The target is a lattice parameter c of 13.173 Å for Sr2CuO3 (Immm), with a tolerance of 0.100 Å. Runs with MACE-MPA-0 in MACE are made at different values of the share of O replaced by S until it is met. The accessible settings are limited to 0, 33.3, 66.7 and 100 %.

Starting at 66.7 %, the calculation returns 14.308 Å.

The value so far exceeds the target. To find the direction, a second run is made at 33.3 %, which gives 13.200 Å.

This lies within the tolerance of the target, and the search ends.